A formation energy of -0.1448 eV/atom, with a tolerance of 0.0200 eV/atom, is to be found among 14 crystals that contain titanium. Each candidate is calculated separately with PET-OMat-S in UPET.

For each candidate, mean nearest-neighbour distance is already known from earlier calculations and is listed here:

\begin{tabular}{lrr}
\hline
candidate & structure & mean nearest-neighbour distance (Å) \\
\hline
Ti3InC & Pm-3m & 2.2991 \\
TiCo2Mo & Heusler & 2.5963 \\
TiGa6W & C2/m & 2.6831 \\
TiIrSi4 & R-3m & 2.4982 \\
HfTi2Nb3C6 & C2/m & 2.2000 \\
HfTi2VSi4 & Pmm2 & 2.5799 \\
TiCrCN & Cm & 2.0644 \\
TiNbAl2Co8 & P3m1 & 2.4393 \\
Hf2Ti2VSi3 & Pm & 2.5555 \\
ZrHfTi2Si4Ge4 & P2 & 2.6185 \\
TiVC2 & R-3m & 2.1092 \\
TiVSi2 & Pmmm & 2.5516 \\
TiTa2VSi4 & P2/m & 2.5021 \\
Ti2Nb3CrN6 & Cm & 2.1050 \\
\hline
\end{tabular}

For crystals that contain titanium, earlier results show that a larger mean nearest-neighbour distance mostly goes with a higher formation energy. This was used to guide the choice.

Starting with TiNbAl2Co8, a value of -0.2846 eV/atom is found.

To bring the result up, TiVSi2 was tried, having a larger mean nearest-neighbour distance of 2.5516 Å. It gives -0.4149 eV/atom.

The rule of thumb fails for TiVSi2, whose result is further from the target. This shows that mean nearest-neighbour distance is not the whole story, and the search continues. As the result is below the target, TiGa6W was chosen next for its larger mean nearest-neighbour distance (2.6831 Å). This gives -0.1267 eV/atom.

With the target of -0.1448 eV/atom matched within tolerance, the search ends at this crystal after three runs.